### Finding the share of Cd replaced by Zn that gives Cd2SnO4 (Pbam) a chosen density

The aim is to find the share of Cd replaced by Zn that brings the density of Cd2SnO4 (Pbam) to 7.49 g/cm³ within 0.03 g/cm³. We calculate this with PBEsol in VASP. We compute this quantity only at 0, 25, 50, 75 and 100 %.

The first run, at 0 %, gives 7.59 g/cm³.

The search starts at one end of the range, where the value turns out too high. The remaining settings all lie on one side, and the run with 50 % returns 7.17 g/cm³.

With the target between the values at 0 % and 50 %, the next run goes to 25 %. It yields 7.42 g/cm³.

Neither 0 % nor 25 % yields a result within the tolerance, although the target of 7.49 g/cm³ lies between them. We report 25 % as the closest, with 7.42 g/cm³, and a straight line through both results meets the target at about 15 %.